Out of 9 crystals of space group P-3m1, which one has a maximum zone-centre phonon frequency without LO shift of 266.8 cm⁻¹ within 8.0 cm⁻¹? Candidates are calculated one at a time with vdW-DF-C09 in SIESTA 5.4.2 to answer this.

From earlier calculations, the bulk modulus of each candidate is already known:

```
candidate  bulk modulus (GPa)
Ag2PbS2                 72.54
CdAg2S2                 89.60
Mg3P2                   62.92
NbSn3S8                 42.79
NiH2O2                  86.82
ZnNiBi2                 79.65
Sc2Zn2S5                60.89
NiAuBi2                 93.57
NiRuBi2                114.09
```

The choice of candidates is guided by earlier results for crystals of space group P-3m1, in which a higher bulk modulus has mostly gone together with a lower maximum zone-centre phonon frequency without LO shift.

ZnNiBi2 was calculated first and gives a maximum zone-centre phonon frequency without LO shift of 221.3 cm⁻¹. The result is too low, so a crystal whose bulk modulus is lower comes next. That is Ag2PbS2 (72.54 GPa), which gives 258.9 cm⁻¹. This crystal fits the requirement, so no further candidates need to be checked.